# Ru (bcc): reaching a target pressure by varying the volume per atom

The task is to find the volume per atom at which Ru (bcc) has a pressure of 28.0 GPa. A deviation of 2.0 GPa is allowed. Each run uses revPBE in the unnamed code. Settings in between cannot be run. The allowed settings are 13.261, 14.99, 15.567 and 16.143 Å³.

The first setting tried is 14.99 Å³. It yields -9.4 GPa. So far the result is too low. Since a smaller volume means a higher pressure, we move to 13.261 Å³. The result is 27.2 GPa. The value lies within the tolerance. We stop after two runs.